Screening crystals that contain cadmium for a chosen minimum direct gap

Let's find a crystal among 9 crystals that contain cadmium whose minimum direct gap is 1.209 eV, within 0.070 eV. We run VASP with LAK on one candidate at a time. The geometry of each crystal comes from an earlier relaxation with r2SCAN. Here is the mean atomic mass of each candidate, known before the search starts.

| candidate | mean atomic mass (u) |
|---|---|
| Cd2TeSe (P3m1) | 107.85 |
| CaCd2P2 (P-3m1) | 65.37 |
| Cd4Te3Se (P-4m2) | 113.93 |
| MgCd2S3 (P6_3mc) | 57.55 |
| CdWPb2O6 (Imm2) | 80.66 |
| Cd4Te2SeS (Pm) | 101.98 |
| Zn2CdS3 (Cmc2_1) | 56.56 |
| MgCdSe2 (P3m1) | 73.66 |
| Zn2CdWO6 (Imm2) | 52.30 |

We can use a trend from earlier results: among crystals that contain cadmium, when the mean atomic mass goes up, the minimum direct gap mostly goes down. So when the minimum direct gap should be smaller, we pick a candidate whose mean atomic mass is higher.

1. We begin with MgCd2S3. The calculation gives 2.480 eV.
2. The result exceeds the target, so a higher mean atomic mass is needed. CdWPb2O6 has 80.66 u and gives 3.542 eV.
3. That went the wrong way: CdWPb2O6 took us away from the target. The mean atomic mass is only a rough guide. Since the value is too high, the search moves to a higher mean atomic mass. For Cd4Te3Se, with 113.93 u, 1.234 eV is obtained.

This is the crystal we were looking for, so the search ends here.